The aim is to find the biaxial strain in the (001) plane at which Al2Se2BrCl (Pmm2) has a minimum direct gap of 1.53 eV (tolerance 0.01 eV). Calculations were run with PBE+D3(BJ) in VASP. The available settings are limited to -2.4, -1.2, 0, +1.2 and +2.4 %.

A first calculation at +1.2 % returns 1.50 eV. The result is under the target, but one run alone gives no direction. At +2.4 %, the value is 1.53 eV. This meets the target within the tolerance, and the search finished after two runs.